A crystal with the target mean nearest-neighbour distance among crystals that contain copper

Among 10 crystals that contain copper, I searched for one with a mean nearest-neighbour distance of 2.6591 Å, to within 0.0200 Å, calculating candidates one by one with PET-OMat-S in UPET 0.3.1. I already have the mean atomic mass for all candidates, as follows.

| candidate | mean atomic mass (u) |
|---|---|
| Mn4Cu (R-3m) | 57 |
| AlCu6Sn (P-6m2) | 66 |
| Al3CuPt (I4mm) | 68 |
| Mn9Cu3CN2 (P-3m1) | 48 |
| CuAgRu (I4mm) | 91 |
| ScCu3 (I4/mmm) | 59 |
| Sr2CuWO6 (Fm-3m) | 52 |
| CoNi2Cu2Pt (P3m1) | 83 |
| Co2NiCu (R3m) | 60 |
| Mn2Al4CoCu (Pmmm) | 43 |

I rely on a trend seen in earlier results for crystals that contain copper: those with a higher mean atomic mass mostly have a larger mean nearest-neighbour distance. The first candidate is Mn9Cu3CN2, and its mean nearest-neighbour distance comes out as 2.0672 Å. The result is too low. Next is CuAgRu, whose mean atomic mass is higher at 91 u, and it gives 2.6486 Å. I stopped here, since this crystal fits the target of 2.6591 Å.